Using LDA in FLEUR, we searched for the biaxial strain in the (0001) plane at which WS2 (P6_3/mmc) has a band gap of 0.793 eV, within 0.004 eV. All structures were first relaxed with PBE+D3(BJ). Only 0, +1.2, +2.4 and +3.6 % are available as settings for the runs.

The first run, at 0 %, gives 0.802 eV.

An extreme setting was tried first. It gave a value that was too high, which left settings on one side only. The second run, with +1.2 %, gave 0.793 eV.

The search stops here, since the result matches 0.793 eV within the tolerance.